ZnO2 (Pa-3): setting the band gap by biaxial strain in the (001) plane

At which biaxial strain in the (001) plane does the band gap of ZnO2 (Pa-3) reach 5.268 eV, within 0.010 eV? Calculations with RS-DDH in the unnamed plane-wave code answer this. Before the calculations, each structure was relaxed with HSE06. At settings other than 0, +1, +2 and +3 %, no runs can be done.

First run: 0 %, giving 5.459 eV.
With the first run at a limit of the range and its value too high, the remaining choices all lie on one side. The run at +1 % yields 5.360 eV.
By a linear estimate, the target lies at about +1.9 %. Running at the nearest setting, +2 %, yields 5.272 eV.
This falls within the tolerance, so the search for 5.268 eV ends with three runs.